Setting the minimum optical phonon frequency of MgF2 (rutile) by adjustment of biaxial strain in the (001) plane

At which biaxial strain in the (001) plane does the minimum optical phonon frequency of MgF2 (rutile) come to 52.6 cm⁻¹, within 2.0 cm⁻¹? Calculations with PBEsol, performed in VASP, are used to answer this. Calculations are available only at the following settings: -3, -2, -1 and 0 %.

At 0 %, the initial run gives 83.4 cm⁻¹. The first run used the setting at one end of the available range, and its result was too high. Only settings on one side therefore remain, and the next run uses -1 %. It gives 76.1 cm⁻¹. Moving in the same direction, a run is made at -3 %, since the previous step fell short. It gives 52.0 cm⁻¹. The result is close enough to the target, and the search stops after three runs. If interpolated between the runs, exactly 52.6 cm⁻¹ would correspond to approximately -2.95 %.